We search for the share of Hg replaced by Mg that sets the lattice parameter a of CdHg3SeS3 (Amm2) to 4.1738 Å within 0.0060 Å. Each run uses PBEsol in VASP. Calculations are available only at 0, 33.3, 66.7 and 100 %.

At 66.7 %, the first calculation yields 4.1392 Å. This is below the target. We probe a second setting, 0 %, to find the trend. The result is 4.2012 Å.

A straight line through the last two runs reaches the target near 29 %. The nearest available setting is 33.3 %. It gives 4.1715 Å. The target, 4.1738 Å, is thus met within the tolerance. In total the search took three runs.